### Effective electron mass as a selection criterion for crystals of space group Amm2

From a set of 12 crystals of space group Amm2, a crystal with an effective electron mass of 0.549 mₑ, allowing a deviation of 0.030 mₑ, is to be found. Each candidate is calculated individually in the unnamed code at the PBEsol level. The following table lists the band gap of every candidate, as known from earlier calculations.

| candidate | band gap (eV) |
|---|---|
| Al2In2SbP3 | 0.55 |
| Mg7ZnTe2Se6 | 1.64 |
| Al2Ga2SbAs3 | 0.31 |
| Ta3NbO10 | 2.71 |
| BaNa3Sr2P3 | 1.19 |
| Ba2Na3SrP3 | 1.00 |
| MgZn2CdO4 | 0.67 |
| Al4AsP3 | 1.21 |
| Nb6PbO16 | 1.67 |
| SrNb6O16 | 1.77 |
| Ag5S4NCl2 | 0.49 |
| ScVPb2O6 | 1.98 |

Candidates are selected using a trend found in earlier results for crystals of space group Amm2: those with a larger band gap mostly have a larger effective electron mass.

The first candidate is ScVPb2O6, for which an effective electron mass of 1.445 mₑ is obtained.

The last result exceeds the target. A candidate with a smaller band gap is therefore calculated: Al2Ga2SbAs3 (0.31 eV), which yields 0.057 mₑ.

Drawing a straight line through the last two points, the target should sit near a band gap of 0.90 eV. Ba2Na3SrP3 is nearest among those left, with 1.00 eV, and comes out at 0.342 mₑ.

From the last two results, a linear estimate points to a band gap of roughly 1.50 eV. Among those left, Mg7ZnTe2Se6 is closest with 1.64 eV. It returns 0.175 mₑ.

The result for Mg7ZnTe2Se6 moved away from the target, contrary to the rule of thumb, which shows that the band gap is not the only factor. The search is continued. A larger band gap is sought in the next candidate because the last result lies below the target. This leads to SrNb6O16, with 1.77 eV, which gives 0.550 mₑ.

This is within the tolerance around the target of 0.549 mₑ, so this crystal is the one sought. The search is ended after five runs.